Among 12 crystals that contain germanium, one is sought whose minimum direct gap is 3.300 eV within 0.100 eV. Calculations with r2SCAN in VASP are run on one candidate after another. The geometries used here had been relaxed with PBEsol first.

For guidance, here is the known mean atomic mass of each candidate.

| candidate | structure | mean atomic mass (u) |
|---|---|---|
| HfW2GeO10 | Pmm2 | 56 |
| Ge3PbSe4 | Cm | 93 |
| SiGe | Cc | 50 |
| Zr2GePbO6 | P4/mmm | 56 |
| ZrTiGePbO6 | Pmm2 | 51 |
| Na2ZnGeO4 | C222_1 | 31 |
| SiGe7 | P-43m | 67 |
| Hf5GeN8 | F-43m | 77 |
| TiSiGeN4 | Pm | 29 |
| SiGe6O8 | P6_3mc | 39 |
| MgGeO3 | C2/m | 29 |
| MgGeN2 | R3m | 31 |

For crystals that contain germanium, the mean atomic mass and the minimum direct gap have mostly moved in opposite directions in earlier results. So we pick candidates with that in mind.

We start with SiGe7 and get 0.696 eV. That is below the target. A crystal with a lower mean atomic mass should help, so MgGeO3 (29 u) is next, giving 3.429 eV. Since the result is too high, we turn to Na2ZnGeO4, which has a higher mean atomic mass (31 u). It gives 3.329 eV. That matches 3.300 eV within the tolerance, so this is our crystal.